At which biaxial strain in the (0001) plane the density of Nb3CN2 (P-3m1) comes to 7.861 g/cm³, within 0.010 g/cm³, is settled here by calculations with PET-MAD-S 1.6 in UPET. Only the settings -2.4, -1.2, 0, +1.2 and +2.4 % were available for the runs.

First, 0 % is tried, giving 7.913 g/cm³. It is known that stretching a crystal usually lowers its density. With the present value too high, the next run therefore uses +2.4 %, which yields 7.819 g/cm³. According to a linear estimate from the last two runs, the target lies near +1.3 %. The closest available setting, +1.2 %, gives 7.862 g/cm³. Since this result is close enough to the target of 7.861 g/cm³, the search ends.